**Finding a target band gap among crystals that contain gallium**

The question is which of 13 crystals that contain gallium comes within 0.07 eV of a band gap of 1.15 eV. Calculations with PBEsol in VASP check one candidate at a time.

Each candidate already has a calculated mean nearest-neighbour distance. The values are these:

```json
[
  {"candidate": "Y2Sc2GaIn2N7", "structure": "Imm2", "mean nearest-neighbour distance (Å)": 2.25},
  {"candidate": "TiGaN2", "structure": "P4/mmm", "mean nearest-neighbour distance (Å)": 2.09},
  {"candidate": "AlGaTe3", "structure": "Cm", "mean nearest-neighbour distance (Å)": 2.67},
  {"candidate": "AlGa3InN5", "structure": "Cm", "mean nearest-neighbour distance (Å)": 2.05},
  {"candidate": "AlGaRu2", "structure": "Heusler", "mean nearest-neighbour distance (Å)": 2.58},
  {"candidate": "AlGaCu", "structure": "half-Heusler", "mean nearest-neighbour distance (Å)": 2.47},
  {"candidate": "Ba2Ga2HgO6", "structure": "R-3m", "mean nearest-neighbour distance (Å)": 2.00},
  {"candidate": "Ga2In2SbP3", "structure": "Cm", "mean nearest-neighbour distance (Å)": 2.45},
  {"candidate": "SrGa2O4", "structure": "Cc", "mean nearest-neighbour distance (Å)": 1.93},
  {"candidate": "Ga2HgS4", "structure": "Ama2", "mean nearest-neighbour distance (Å)": 2.31},
  {"candidate": "Ga4Te2SeS3", "structure": "Cm", "mean nearest-neighbour distance (Å)": 2.36},
  {"candidate": "Ga4Ag", "structure": "Ccce", "mean nearest-neighbour distance (Å)": 2.61},
  {"candidate": "GaCu2Si2B", "structure": "P-6m2", "mean nearest-neighbour distance (Å)": 2.32}
]
```

Earlier results for crystals that contain gallium show a trend: as the mean nearest-neighbour distance grows, the band gap mostly falls. This trend steers the choice of the next candidate.

The search begins with AlGaRu2, whose band gap is 0.00 eV.

The result stays under the target. The next candidate, Y2Sc2GaIn2N7, has a smaller mean nearest-neighbour distance (2.25 Å) and gives 1.19 eV.

That is within the tolerance, so this crystal is the one sought. The search stops here.